This workflow searches 11 films with (110) faces for one whose ionisation energy equals 5.71 eV to within 0.08 eV, calculating candidates one after another with RPBE in VASP 6.6.1. The structures used here were relaxed beforehand with PBEsol, a separate method from the one used for the properties.

Each candidate's band gap has been calculated before, and the table below summarizes these results.

```
candidate      crystal structure                     film  band gap (eV)
Cd3Te2S(110)                   –   14 Å, S at the surface           1.01
ZrO2(110)               I4_1/amd                    7.1 Å           3.31
InAs(110)            zinc blende                    6.4 Å           0.44
Pb5Se4S(110)              I4/mmm                   12.1 Å           1.00
PbCl2(110)              fluorite                    4.9 Å           3.74
SnO2(110)                 rutile                    6.8 Å           1.28
Cd3Te2Se(110)                  –  14 Å, Se at the surface           1.17
LiAgCl2(110)              P4/mmm                    5.3 Å           1.88
GaAs(110)            zinc blende                    6.0 Å           0.26
BN(110)              zinc blende                    8.9 Å           2.35
AlSb(110)            zinc blende                   10.9 Å           0.51
```

For films with (110) faces, a larger band gap has mostly been found together with a higher ionisation energy in earlier results. The search uses this to decide which candidate to calculate next.

The first calculation, for AlSb(110), yields 4.76 eV. The result falls short of the target, so the search moves to LiAgCl2(110), whose band gap of 1.88 eV is larger. It gives 5.27 eV. From the last two points, a linear estimate suggests a band gap of roughly 3.06 eV. The candidate nearest to this is ZrO2(110), with 3.31 eV, and its result is 5.73 eV. This crystal satisfies the target within the tolerance, which ends the search after three runs.